Using PBE in VASP, we search 11 crystals with the rock-salt structure for one with a maximum zone-centre phonon frequency without LO shift of 514.8 cm⁻¹, allowing a deviation of 9.0 cm⁻¹. Candidates are calculated one at a time. The bulk modulus of each candidate is known from earlier calculations and is listed below.

```
candidate  bulk modulus (GPa)
GaN                     207.8
AgBr                     38.9
ScS                     100.2
NdSe                     63.9
BaTe                     28.4
NbC                     301.9
YS                       94.6
LaS                      81.0
LiF                      69.0
TbN                     143.3
KF                       29.5
```

Among crystals with the rock-salt structure, earlier results suggest that the maximum zone-centre phonon frequency without LO shift is mostly higher when the bulk modulus is higher. The search makes use of this trend.

1. We begin with BaTe. Its maximum zone-centre phonon frequency without LO shift comes out as 88.6 cm⁻¹.
2. The value lies below the target. We therefore choose a crystal with a higher bulk modulus, namely NbC (301.9 GPa), which gives 517.4 cm⁻¹.

Since this is close enough to 514.8 cm⁻¹, we have found the crystal and stop here after two runs.